### Finding the biaxial strain in the (0001) plane that gives TiMoSe2S2 (P-6m2) the wanted mean nearest-neighbour distance

The question for TiMoSe2S2 (P-6m2) is which biaxial strain in the (0001) plane puts its mean nearest-neighbour distance at 2.4686 Å, allowing 0.0008 Å either way. We find out with PBE+D3(BJ) calculations in GPAW. The settings available for the runs were -3, -2, -1 and 0 %, and no others.

Our first run is at 0 %, and it comes out at 2.4748 Å.

The value so far is too high. Since stretching a crystal usually moves its atoms apart, the next setting should lie on the side that corrects this, so we try -1 %, which gives 2.4687 Å. With this result inside the tolerance, we can stop the search.